For Te2C (Pa-3) we set out to find the pressure at which its maximum zone-centre phonon frequency without LO shift reaches 1115.19 cm⁻¹, within 0.80 cm⁻¹, by calculation with r2SCAN+D3(BJ) in VASP 6.6.1. Only the settings 0, 1.5, 3 and 6 GPa were available for runs, and no values between them have been computed.

The search opened with a run at 0 GPa, which gave 1131.96 cm⁻¹. After the first run, made at an extreme of the range, came out too high, the direction of the search was fixed, and the following run at 3 GPa produced 1124.57 cm⁻¹. A straight line through the last two runs reaches the target at about 6.8 GPa. The nearest available setting is 6 GPa, and the run there gave 1115.48 cm⁻¹. Since this is within the tolerance, the search was complete.

For reference, every run mentioned above is collected in the following table in the order it was carried out.

| pressure (GPa) | max. phonon at Γ, no LO shift (cm⁻¹) |
|---|---|
| 0 | 1131.96 |
| 3 | 1124.57 |
| 6 | 1115.48 |